# Screening films with (010) faces that contain oxygen for a given ionisation energy

This section looks for a crystal among 17 films with (010) faces that contain oxygen whose ionisation energy is 7.847 eV, give or take 0.200 eV. Candidates are calculated one by one with LAK in VASP. We used crystal structures relaxed earlier with r2SCAN.

The table below summarizes what earlier calculations give for the band gap of each candidate.

```
candidate,crystal structure,film,band gap (eV)
MgHf2O5(010),Cmcm,10.3 Å,3.8
SnSiO4(010),Cmmm,16.1 Å,2.3
NaNO2(010),Imm2,10.8 Å,2.4
AlAgO2(010),Pna2_1,6.9 Å,1.4
Ta2O5(010),Cmmm,13.1 Å,1.6
PbSO3(010),P2_1/m,10.8 Å,3.5
ZrHfO4(010),Pmmn,7.1 Å,4.1
NbVO5(010),Cm,9.3 Å,2.1
HfGeO4(010),Cmmm,13.3 Å,2.2
RbO(010),Immm,11.9 Å,1.5
HfO2(010),P2_1/c,10.3 Å,2.0
SiO2(010),Cc,13.1 Å,2.3
LiBO2(010),P2_1/c,4.4 Å,6.0
Mg5ZnO6(010),Cmmm,12.7 Å,3.0
MgZn2O3(010),Imm2,19.4 Å,2.2
SiGeO4(010),Pc,21.2 Å,3.5
TiGeO4(010),Cmmm,6.5 Å,2.4
```

The choice is guided by earlier results for films with (010) faces that contain oxygen: those whose band gap is larger mostly have an ionisation energy that is higher.

We begin with MgHf2O5(010), whose ionisation energy comes out as 7.502 eV. Since the result is below the target, the next candidate should have a larger band gap. We pick ZrHfO4(010) (4.1 eV), which gives 6.214 eV. Contrary to expectation, ZrHfO4(010) takes us further from the target. The band gap is evidently not the whole story, and the search continues. Since the result is below the target, the next candidate should have a larger band gap. We pick LiBO2(010) (6.0 eV), which gives 7.833 eV. This crystal fits the target of 7.847 eV, which ends the search.